MgSnO2 (Imma): reaching a set minimum direct gap by adjusting pressure

The aim of this search is the pressure that brings the minimum direct gap of MgSnO2 (Imma) to 1.77 eV within 0.05 eV. All runs use PBE+D3(BJ) in GPAW. I have set up calculations at 0, 2, 4 and 8 GPa only. Settings between these values are not possible.

My first calculation was at 4 GPa. The result is 1.18 eV. The result lies below the target. To find out which way to go, I added a run at 0 GPa, with a result of 1.76 eV. With that, the target of 1.77 eV is met within the tolerance, after two runs in total.